### Setting the mean nearest-neighbour distance of AlCu (C2/m) through the biaxial strain in the (100) plane

The aim here is to find the biaxial strain in the (100) plane that gives AlCu (C2/m) a mean nearest-neighbour distance of 2.4768 Å within 0.0009 Å. All calculations were done with PET-OMat-S in UPET. Only 0, +0.8, +1.6 and +2.4 % can be used as settings.

I started at 0 %, which gives 2.4645 Å.

I found the value to be too low. As stretching a crystal usually moves its atoms apart, the next setting to try was +1.6 %, and it gave 2.4768 Å.

This falls within the tolerance, which ends the search after two runs.